Using PET-OMat-S+D3(BJ) as run in UPET, calculations are performed for HgH4C3I2N (P-1) at several values of the pressure until its density lies within 0.080 g/cm³ of 5.405 g/cm³. It should be kept in mind that the runs are restricted to the settings 0, 2, 4 and 8 GPa.

At 0 GPa, the first run gives a value of 4.396 g/cm³. Pressure raises the density, as is known from physics. With the current value too low, this fixes the side on which the next setting lies, and 2 GPa was therefore run. Its result was 5.008 g/cm³.

The last two runs define a straight line that crosses the target at about 3.3 GPa. Of the available settings, 4 GPa is closest, and it yields 5.413 g/cm³. This is within the tolerance, and the search ends here after three runs.